Among 14 crystals that contain titanium, one was sought whose formation energy came to −1.9355 eV/atom, to within 0.0700 eV/atom. The candidates were calculated one by one with PET-OMAD-S, using UPET 0.3.1. Earlier calculations had already given the mean nearest-neighbour distance for every candidate. These values are collected below.

| candidate | mean nearest-neighbour distance (Å) |
|---|---|
| Ti3W3Si4 (Amm2) | 2.462 |
| ZrTi2N3 (Immm) | 2.119 |
| Ti3PtGe4 (Pm) | 2.573 |
| Hf3TiC2N2 (P4mm) | 2.181 |
| HfTi2NbN4 (P-6m2) | 2.148 |
| HfTi7S8 (P-6m2) | 2.454 |
| ZrHf2TiN4 (P2/m) | 2.212 |
| TiTa2NbRu4 (Cmmm) | 2.665 |
| TiWC (I-4m2) | 2.053 |
| HfTi (C2) | 2.869 |
| HfTi3CN3 (R3m) | 2.139 |
| TiTaW2Mo4 (P4/mmm) | 2.723 |
| HfTi2SiS8 (Pmmm) | 2.353 |
| TiAlCu2 (Heusler) | 2.579 |

Previous results had indicated that, among crystals that contain titanium, a larger mean nearest-neighbour distance usually meant a higher formation energy, and candidates were chosen with this in view.

The first candidate was HfTi2SiS8, whose formation energy came out at −1.0693 eV/atom. The result exceeded the target, and a candidate with a smaller mean nearest-neighbour distance was chosen, ZrTi2N3 at 2.119 Å. This gave −1.9152 eV/atom. This crystal was therefore the one sought, and the search ended after two runs.